There are 11 crystals with the rutile structure to choose from. The aim is an elastic constant C13 of 176 GPa, within 4 GPa. Candidates are calculated one after the other with PBE in CP2K.

For each candidate, earlier calculations provide the mean nearest-neighbour distance. The table collects these values.

| candidate | mean nearest-neighbour distance (Å) |
|---|---|
| SiO2 | 1.7745 |
| HfO2 | 2.0863 |
| TeO2 | 2.1980 |
| CaH2 | 2.2181 |
| RuO2 | 1.9620 |
| ZnF2 | 2.0679 |
| SnO2 | 2.1079 |
| GeO2 | 1.9082 |
| WO2 | 1.9720 |
| PdF2 | 2.1357 |
| NbO2 | 2.0380 |

Within crystals with the rutile structure, crystals with a larger mean nearest-neighbour distance mostly show a lower elastic constant C13. This comes from earlier results. It guides which candidate we try.

The search begins with ZnF2, which gives 81 GPa. This is below the target. A smaller mean nearest-neighbour distance should help. GeO2 has a mean nearest-neighbour distance of 1.9082 Å, and its result is 139 GPa. A linear estimate from the last two results points to a mean nearest-neighbour distance of about 1.8063 Å. The closest remaining candidate is SiO2, with 1.7745 Å. Its result is 174 GPa. This value is close enough to 176 GPa. The search is complete after three runs.